Finding the strain along [100] under uniaxial stress that gives LaHfNO2 (I2_12_12_1) a chosen effective hole mass

The aim here is to find the strain along [100] under uniaxial stress that gives LaHfNO2 (I2_12_12_1) an effective hole mass of 1.15 mₑ, within 0.01 mₑ. All runs use r2SCAN, in VASP. The available runs are limited to -1, -0.5, 0, +0.5 and +1 %.

Starting at 0 %, the value is 1.19 mₑ. The result is too high, but one run cannot show which way to move. A second run at -0.5 % gives 1.22 mₑ. A straight line through the last two runs reaches the target at about +0.67 %. The nearest setting available is +0.5 %. It gives 1.17 mₑ. By a linear estimate from the last two runs, the target lies at about +0.90 %. The next run is at +1 %, the closest setting. It gives 1.15 mₑ. That is within the tolerance, so no further run is needed.